We want to find, among 13 point defects in crystals that contain silicon, a crystal whose maximum gap near the Fermi level is 2.2 eV, allowing 0.1 eV. The maximum gap near the Fermi level is calculated for one candidate after another with PBEsol in the unnamed code. From earlier calculations we already know the distance to the site's neighbours of every candidate. They are collected here.

| candidate | crystal structure | defect | mean distance to neighbours (Å) |
|---|---|---|---|
| Cd2Si2As3P | C2 | Au-doped, cell of 32 atoms | 2.510 |
| Si3Ge | P3m1 | Al-doped, cell of 36 atoms | 2.433 |
| TiSiO4 | C2 | Bi-doped, cell of 36 atoms | 2.105 |
| Si4Ge | R-3m | Sb-doped, cell of 40 atoms | 2.568 |
| Mg2SiO4 | P-3m1 | F-doped, cell of 42 atoms | 1.935 |
| SiC | wurtzite | P-doped, −0.75% biaxial strain in the (0001) plane, cell of 36 atoms | 1.816 |
| Si3GeO8 | Cmmm | F-doped, cell of 48 atoms | 1.974 |
| Si9Ge | R3m | Al-doped, cell of 40 atoms | 2.425 |
| Si9Ge5 | R3m | Sb-doped, cell of 42 atoms | 2.592 |
| Si3N4 | P6_3/m | 8.33% Nb | 1.962 |
| Si3SnC4 | P3m1 | Sb-doped, −1.5% biaxial strain in the (0001) plane, cell of 32 atoms | 2.084 |
| LuScSi2O7 | C2 | Sb-doped, cell of 44 atoms | 2.032 |
| MgZnSi2O6 | R3 | 25% V | 1.907 |

Earlier results for point defects in crystals that contain silicon show that those with a larger distance to the site's neighbours mostly have a smaller maximum gap near the Fermi level, and this guides the choice.

First we calculate Sb-doped LuScSi2O7 and obtain 2.0 eV.

The value falls short, so we go to Si3N4 with 8.33% Nb, whose distance to the site's neighbours of 1.962 Å is smaller. We obtain 2.2 eV.

So this is the crystal in question, and no further candidates need to be checked.